This section determines the pressure at which CdSe (zinc blende) has a transverse speed of sound of 1.600 km/s, within 0.010 km/s, using PBEsol in Quantum ESPRESSO. Runs are restricted to 0, 1, 2, 3 and 4 GPa, and no intermediate settings can be computed.

Starting at 0 GPa, the calculation yields 1.648 km/s. Because the opening run already used the outermost setting and came out too high, the search could move in one direction only. The next run used 2 GPa, with the result 1.549 km/s. The last two runs, joined by a straight line, point to about 1.0 GPa. Taking the nearest setting, 1 GPa, gives 1.600 km/s. The target of 1.600 km/s is met within the tolerance, and no further runs are needed.